Target for AlCuAg (P3m1): a lattice parameter c of 6.3255 Å, within 0.0070 Å. I change the pressure and calculate each setting with PBEsol in SIESTA 5.4.2. My runs have to be done at one of 0, 3, 6 and 9 GPa.

First setting tried: 6 GPa. Result: 6.3448 Å. The current value is too high, and pressure usually shortens the lattice parameters. That points me to 9 GPa, which came out at 6.3074 Å. Neither 6 GPa nor 9 GPa gets within tolerance of the target, although 6.3255 Å lies between their results and they are adjacent settings. I note 9 GPa as the closest, with 6.3074 Å. A straight line through both results crosses 6.3255 Å at about 7.5 GPa.